Search over biaxial strain in the (11-20) plane for the density of FeTe (NiAs type)

Question: at which biaxial strain in the (11-20) plane does the density of FeTe (NiAs type) reach 9.11 g/cm³, within 0.01 g/cm³? The answer is obtained from PBEsol calculations in GPAW 26.7.0. Calculations are available only at -0.75, 0, +0.75 and +1.5 %.

The first run, at 0 %, gives 9.19 g/cm³. The result is too high. The next setting, +1.5 %, was taken on the side indicated by the fact that stretching a crystal usually lowers its density. It gave 9.03 g/cm³.

The straight line through the previous two results meets the target at roughly +0.75 %, so the next run is at +0.75 %, the closest setting available. It gives 9.11 g/cm³. This is within the tolerance of the target, and the search ends.